Target for WN (WC type): mean nearest-neighbour distance of 2.1635 Å, tolerance 0.0008 Å. The setting varied is biaxial strain in the (0001) plane. Calculations use LDA in the unnamed code. Runs are possible only at -1, 0, +1 and +2 %.

First run at +2 % gives 2.1803 Å. Current result: too high. Because stretching a crystal usually moves its atoms apart, 0 % is the setting to try next. The run gives 2.1692 Å. Straight-line estimate: −1.0 %. Next run at −1 %, the nearest available, returns 2.1635 Å. This is within tolerance of the target, so the search ends.